**Finding the pressure that gives In5Bi3 (I4/mcm) a chosen volume per atom**

Calculations with PBE in CP2K 2026.2 are used to find the pressure at which In5Bi3 (I4/mcm) has a volume per atom of 27.63 Å³. A deviation of up to 0.10 Å³ is accepted. Only 0, 1, 2 and 4 GPa are possible as settings for the runs.

A first run at 0 GPa gives 30.27 Å³.

So far the result is too high. It is known that pressure lowers the volume per atom. This points to 1 GPa as the next setting, which gives 29.45 Å³.

By a linear estimate from the last two runs, the target lies at about 3.2 GPa. The next run uses the nearest setting, 4 GPa, and gives 27.69 Å³.

That meets the target within the tolerance, so the search finishes with three runs.